The target was a minimum direct gap of 3.8 eV, within 0.1 eV. The candidates were 11 crystals of space group P3m1. I calculated one at a time, with r2SCAN in VASP 6.6.1. I didn't relax the structures with the method used here. They had been relaxed with PBEsol beforehand. These are the known mean atomic masses of the candidates:

| candidate | mean atomic mass (u) |
|---|---|
| Y3AlN4 | 43.7 |
| Hf2SiGeO8 | 48.8 |
| Cd2PbSeS2 | 95.9 |
| NaAgB2H8 | 13.4 |
| LuCuBrN | 83.1 |
| AlIn3As4 | 83.9 |
| Si5GeC6 | 23.8 |
| Si5Ge | 35.5 |
| Al3As2P | 43.6 |
| Pb2SeS | 131.4 |
| ScAuSe2 | 100.0 |

I chose by mean atomic mass. In earlier results for crystals of space group P3m1, crystals with a higher mean atomic mass mostly have a smaller minimum direct gap. I started with Y3AlN4, which gave 2.5 eV. That falls short. A crystal with a lower mean atomic mass should help, so I ran NaAgB2H8, whose mean atomic mass is 13.4 u. It gave 3.8 eV. That matches 3.8 eV within the tolerance. This is the one. It took two runs.